Looking through films that contain phosphorus for a set value of electron affinity

We are looking for a crystal with an electron affinity of 4.993 eV, give or take 0.050 eV, among 14 films that contain phosphorus. Each candidate is calculated in turn with PBE+D3, using SIESTA 5.4.2. The geometries used here come from an earlier relaxation with PBEsol. Earlier calculations give the following values of band gap for the candidates.

```
candidate         crystal structure    film  band gap (eV)
GaP(10-10)                 wurtzite   6.6 Å          1.504
Al2Ga2InP5(100)                Imm2   7.8 Å          1.114
AlGa2P3(100)                  I-4m2   3.9 Å          2.040
SbPO4(010)                   P2_1/m  10.9 Å          3.469
Al3Ga2As3P2(100)               Imm2   7.9 Å          1.089
LuPO4(110)                 I4_1/amd   9.6 Å          4.716
GaIn2As2P(010)                 Imm2   6.2 Å          0.163
Ga5AsP4(11-20)                  R3m   3.9 Å          1.821
Ga5InP6(010)                     Cm  17.5 Å          1.030
In5Sb2P3(100)                 I-4m2   4.3 Å          1.118
AlGa2AsP2(11-20)               P3m1   7.8 Å          1.191
GaInP2(11-20)                  P3m1   8.0 Å          1.728
Al3AsP2(11-20)                 P3m1   5.9 Å          0.281
Ga2InSb2P(010)                 Imm2   4.3 Å          0.317
```

For films that contain phosphorus, earlier data show a smaller electron affinity mostly accompanying a larger band gap. That trend informs which candidate comes next.

A first run on GaP(10-10) returns an electron affinity of 3.649 eV. Since that is too low, Al3AsP2(11-20) is run next for its smaller band gap (0.281 eV). It gives 4.999 eV. That matches the target of 4.993 eV. Search closed after two runs.